### Searching films that contain aluminium for a given minimum direct gap

We search 8 films that contain aluminium for a minimum direct gap of 0.93 eV, within 0.10 eV. The calculations use PBE in the unnamed code. One candidate is done at a time. The table lists the mean nearest-neighbour distance of each candidate. The values come from earlier calculations.

```
candidate          crystal structure                     film  mean nearest-neighbour distance (Å)
AlAgSe2(110)                   I-42d                    4.3 Å                                2.410
Al3GaInAs5(11-20)                R3m                    8.2 Å                                2.480
Al2Ga2AsP3(010)                   Cm                    9.8 Å                                2.374
AlGa2SbP2(010)                     –  12 Å, Sb at the surface                                2.396
Al2O3(10-11)                    R-3c                    4.0 Å                                1.734
AlN(11-20)                  P6_3/mmc                    5.0 Å                                1.884
AlGa2P3(010)                       –   12 Å, P at the surface                                2.361
KAlF4(100)                     I-4m2                    7.3 Å                                1.865
```

Earlier results for films that contain aluminium show a trend. Those with a larger mean nearest-neighbour distance mostly have a smaller minimum direct gap. This guides the choice.

Start with AlGa2SbP2(010). Result: 0.61 eV.

The result is below the target. So the next pick is AlGa2P3(010), with a smaller mean nearest-neighbour distance of 2.361 Å. It gives 1.78 eV.

Since the result is too high, the next candidate has a larger mean nearest-neighbour distance. This is Al2Ga2AsP3(010), with 2.374 Å. Its result: 1.29 eV.

After three runs, no crystal was found. The wanted crystal should have a mean nearest-neighbour distance from 2.374 Å to 2.396 Å. This follows from the results and from the rule that guided the search. None of the remaining candidates falls in that window. The nearest value came from AlGa2SbP2(010): 0.61 eV.